## Screening crystals of space group Cm that contain nitrogen for a target formation energy

The task is to find, among 12 crystals of space group Cm that contain nitrogen, a crystal whose formation energy is −0.1947 eV/atom within 0.0400 eV/atom. Each candidate is calculated in turn with PET-OMAD-S, using UPET. Earlier calculations have provided the volume per atom for every candidate. These are collected in the following table.

| candidate | volume per atom (Å³) |
|---|---|
| YAl2InN4 | 13.5 |
| GaIn3AsN3 | 17.1 |
| Zr2Hf3C2N3 | 11.9 |
| Al3B3Sb2N4 | 13.7 |
| HfSiGeN4 | 10.6 |
| Ga2InN3 | 12.7 |
| Al3Ga3InN7 | 11.5 |
| YAl2Ga3N6 | 12.0 |
| InB2PN2 | 15.0 |
| YAlGaN3 | 12.7 |
| Ga6As4PN | 20.1 |
| ScBN2 | 11.2 |

For crystals of space group Cm that contain nitrogen, earlier results indicate that the formation energy is mostly higher where the volume per atom is larger. We let this steer the search. For the first candidate, ScBN2, we obtain a formation energy of −1.0893 eV/atom. Since the value is too low, we choose GaIn3AsN3, with a larger volume per atom of 17.1 Å³, and obtain 0.0506 eV/atom. Drawing a straight line through the two most recent results, we expect the target near a volume per atom of 15.8 Å³. The closest remaining candidate is InB2PN2, at 15.0 Å³, which yields −0.1828 eV/atom. This crystal is therefore the one we wanted, found after three runs.